We search 10 crystals of space group R3m that contain carbon for a formation energy of 0.3447 eV/atom, allowing 0.0700 eV/atom either way. One candidate at a time, the formation energy is calculated with PBEsol in VASP. The table below gives the volume per atom for each candidate, taken from earlier calculations.

```
candidate	volume per atom (Å³)
HfTaCN	11.224
TiTaC	13.262
HfTiSiC	14.022
In2CS	20.599
HfMoCN	10.869
MgSnSeC	21.605
TaWSiC	13.331
Si3Ge3Pb2C2	19.285
Hf3VC2N2	11.018
GeC	11.870
```

Earlier results for crystals of space group R3m that contain carbon show that those with a larger volume per atom mostly have a higher formation energy as well. We use this to guide the choice among the candidates. We begin with HfTaCN, which gives -1.2621 eV/atom. That is too low, so next we take a crystal with a larger volume per atom: In2CS, whose volume per atom is 20.599 Å³. It gives 0.2554 eV/atom. Drawing a straight line through the last two results, we expect the target near a volume per atom of 21.151 Å³. The closest remaining candidate is MgSnSeC, at 21.605 Å³, which gives 0.3997 eV/atom. This crystal matches the target of 0.3447 eV/atom, so the search ends after three runs.